# Determination of the biaxial strain in the (110) plane at which YRh3B (Pm-3m) attains a prescribed volume per atom

The task is to find the biaxial strain in the (110) plane at which the volume per atom of YRh3B (Pm-3m) reaches 15.449 Å³, within 0.040 Å³. This is answered by calculations with PBE in CP2K. Only the settings 0, +1.5, +3 and +4.5 % are available for the runs.

At +4.5 %, the first calculation yields 15.771 Å³. The current value is too high. It is known that stretching a crystal usually gives it more volume, so the search continues with +3 %, which yields 15.476 Å³. This lies within the tolerance of the target value, and no further runs are needed.